## Finding a crystal with a wanted maximum zone-centre phonon frequency without LO shift among crystals that contain germanium

Which of 12 crystals that contain germanium has a maximum zone-centre phonon frequency without LO shift of 377.9 cm⁻¹, within 30.0 cm⁻¹? To find out, I calculated the maximum zone-centre phonon frequency without LO shift of the candidates one at a time with r2SCAN in VASP 6.6.1.

The following table gives the volume per atom of the candidates, taken from earlier calculations.

```
candidate,structure,volume per atom (Å³)
Si3Ge,Imm2,20.69
SiGe2,P3m1,21.88
TaGe2B,P3m1,17.12
Ca6GeO8,Fm-3m,13.96
Ge3Sn,P3m1,25.80
TiGe,zinc blende,24.69
CaGaGeH,P3m1,17.49
WSiGe,P3_212,14.19
Si7Ge,Amm2,20.40
CsGeI2Br,Pmmm,39.40
SiGeO4,Cmmm,8.55
ThNi2Ge2,I4/mmm,16.74
```

For crystals that contain germanium, earlier results indicate that the maximum zone-centre phonon frequency without LO shift is mostly lower where the volume per atom is larger. The choice of candidates followed this.

The search began with ThNi2Ge2, which gave 251.2 cm⁻¹. This value is too low. A smaller volume per atom was called for, so I chose Ca6GeO8, at 13.96 Å³, which gave 532.3 cm⁻¹. A linear estimate from the last two results gives a volume per atom of about 15.49 Å³. The closest remaining candidate is WSiGe, with 14.19 Å³, which gave 360.9 cm⁻¹. The search can stop here, as this crystal matches the target value, 377.9 cm⁻¹.